# Which of the zinc-doped crystals has the wanted substitution energy

Among 14 zinc-doped crystals, we look for one with a substitution energy of 1.9 eV ± 0.1 eV. Candidates are calculated one by one with MACE-MPA-0 in MACE. Earlier calculations give the distance to the site's neighbours of each candidate:

| candidate | crystal structure | defect | mean distance to neighbours (Å) |
|---|---|---|---|
| GaB5As3P3 | P3m1 | Zn-doped, cell of 36 atoms | 2.2605 |
| AlGa2InO6 | Cm | Zn-doped, cell of 40 atoms | 2.0226 |
| La3Co4Sn13 | Pm-3n | Zn-doped, cell of 40 atoms | 3.2538 |
| Nb | bcc | Zn-doped, cell of 32 atoms | 2.8728 |
| Cu3AsSe4 | I-42m | Zn-doped, cell of 32 atoms | 2.4800 |
| MoN | P6_3/mmc | Zn-doped, cell of 32 atoms | 2.2367 |
| GaIn2As2P | Imm2 | Zn-doped, cell of 30 atoms | 2.4937 |
| Sb2Te2S | – | Zn-doped, sheet, cell of 30 atoms | 3.1774 |
| PdIrGe | P4/nmm | Zn-doped, cell of 24 atoms | 2.5056 |
| Fe4Co3Ni | Im-3m | Zn-doped, cell of 32 atoms | 2.5100 |
| AlAgTe2 | P3m1 | Zn-doped, cell of 36 atoms | 2.7132 |
| Ga2InSbAs2 | Imm2 | Zn-doped, −1% biaxial strain in the (001) plane, cell of 30 atoms | 2.5196 |
| AlCuGeSe4 | I-4 | Zn-doped, cell of 35 atoms | 2.4823 |
| Sc2CdS4 | I-4 | Zn-doped, cell of 35 atoms | 2.3865 |

Guide: among zinc-doped crystals, earlier results link a larger distance to the site's neighbours with a lower substitution energy in most cases.

For Zn-doped GaIn2As2P, the first candidate, the substitution energy is 0.0 eV.

Too low, so next a crystal with a smaller distance to the site's neighbours: Zn-doped MoN, at 2.2367 Å. It gives 1.4 eV.

Since the value is too low, the next candidate has a smaller distance to the site's neighbours: Zn-doped AlGa2InO6, with 2.0226 Å. Result: 1.9 eV.

This crystal meets the target 1.9 eV, and the search ends.